Sought here is a crystal among 13 crystals that contain magnesium with a band gap of 3.462 eV, within 0.200 eV. Values come from HSE06 in VASP, one candidate at a time. All crystal structures had been relaxed with PBEsol before these calculations. The table below lists the mean atomic mass of each candidate, which is already known.

```
candidate	mean atomic mass (u)
Mg2ZrTiO6 (P4mm)	28
Mg2Zn2Te3Se (R3m)	80
MgSiO3 (R-3)	20
MgHgTeSe (P3m1)	108
Mg2Sc2AlGaO8 (Pm)	26
MgZnO2 (I-42d)	30
MgSe (zinc blende)	52
MgZn3Ge2O8 (R-3m)	35
Mg5Se2S3 (Cm)	38
MgAl2Se4 (spinel)	56
MgAl4CdO8 (F-43m)	27
LiMgAs (P4/nmm)	35
Ba3SrMg2P3Cl3 (Cm)	62
```

The choice is guided by earlier results for crystals that contain magnesium: where the mean atomic mass is higher, the band gap is mostly smaller.

Starting with Mg2Zn2Te3Se gives 1.659 eV. Below target, so the search moves to a lower mean atomic mass: Ba3SrMg2P3Cl3 at 62 u gives 0.742 eV. This time the rule fails: Ba3SrMg2P3Cl3 moves away from the target, so more than mean atomic mass is at play. The search proceeds. Since the result falls short of the target, MgZnO2 follows, with a lower mean atomic mass of 30 u, and yields 3.724 eV. Above target, so the search moves to a higher mean atomic mass: MgZn3Ge2O8 at 35 u gives 3.594 eV. That matches the target of 3.462 eV, so this is the crystal the search was looking for. Total: four runs.